A target band gap among crystals that contain arsenic

Among 9 crystals that contain arsenic, we looked for one with a band gap of 1.0 eV, allowing 0.1 eV, and evaluated the candidates one by one with PW91+SOC in GPAW. We took structures that had already been relaxed with PBEsol. We already had the mean atomic mass of each candidate, listed here.

```
candidate    structure  mean atomic mass (u)
AlAs       zinc blende                    51
GaAlAs2          P-4m2                    62
Al2AsP           P-4m2                    40
ZrNi4As2      P4_2/mnm                    68
Ga2AsP           P-4m2                    61
NaAsF6           Fm-3m                    26
Al4AsP3          P-43m                    34
GaAs       zinc blende                    72
Al4As3P          P-43m                    45
```

The choice is guided by earlier results for crystals that contain arsenic, in which a higher mean atomic mass mostly came with a smaller band gap.

1. The search began with ZrNi4As2, with a result of 0.0 eV.
2. Since the result is too low, we chose Ga2AsP, whose mean atomic mass is lower at 61 u, and obtained 1.0 eV.

The target, 1.0 eV, is thus matched within the tolerance, and the search ends with this crystal after two runs.